I search for the biaxial strain in the (001) plane that brings the effective electron mass of ZrTiN2O (Cc) to 1.13 mₑ ± 0.01 mₑ, calculating with r2SCAN in the unnamed plane-wave code. The geometries come from an earlier relaxation with PBE. Runs are available at -3, -2, -1 and 0 % and at no other settings.

At 0 %, the result is 1.34 mₑ. My first run used the setting at one end of the range, and its result came out too high. That leaves only settings on one side, so I ran −1 % next, which gives 1.27 mₑ. Fitting a straight line to the last two runs, I expect the target near −3.0 %. The run at −3 %, the nearest option, gives 1.13 mₑ. −3 % gives 1.13 mₑ, which is close enough to 1.13 mₑ. That completes the search in three runs.